## Tuning the volume per atom of BN (wurtzite) through the pressure

At which pressure does the volume per atom of BN (wurtzite) reach 5.79 Å³, within 0.01 Å³? Calculations with GFN1-xTB in tblite 0.8.0 should answer this. The choice is limited to 0, 2, 4 and 8 GPa. Settings in between can't be run.

A first run at 0 GPa comes out at 5.91 Å³. The value so far is too high. Since pressure lowers the volume per atom, the next setting to try is 2 GPa. It gives 5.88 Å³. A straight line through the last two runs reaches the target at about 8.0 GPa. The nearest available setting is 8 GPa, which gives 5.79 Å³. Close enough to the target of 5.79 Å³. The search ends after three runs.

For reference, the full set of runs in the order they were done:

| pressure (GPa) | volume per atom (Å³) |
|---|---|
| 0 | 5.91 |
| 2 | 5.88 |
| 8 | 5.79 |